I looked for the pressure that brings the density of W3MoS8 (Imm2) to 7.397 g/cm³, within 0.040 g/cm³, using r2SCAN+rVV10 in VASP. We can only run at 0, 2, 4 and 8 GPa, which means the closest match among those is the best we can report.

At 0 GPa, the first calculation comes out at 6.924 g/cm³.

The current value is too low, and pressure raises the density. That makes 4 GPa the sensible next step. It gave 7.388 g/cm³. Good enough, as it's inside the tolerance, and the search ends there.